Finding the pressure at which BaSrZr2O6 (P4/mmm) reaches a target density

We look for the pressure at which BaSrZr2O6 (P4/mmm) has a density of 5.99 g/cm³. A difference of 0.01 g/cm³ is allowed. The runs use PBEsol in SIESTA 5.4.2. The available settings are 0, 1.5, 3, 4.5 and 6 GPa. Runs at any other setting are not possible.

Our first calculation is at 0 GPa. It yields 5.79 g/cm³.

From physics we know that pressure raises the density. The current value is too low, so we move to 1.5 GPa. The result is 5.84 g/cm³.

We draw a straight line through the last two results. It meets the target near 6.0 GPa. We run at 6 GPa, the closest setting, and get 5.99 g/cm³.

That is within the tolerance, so the search stops here.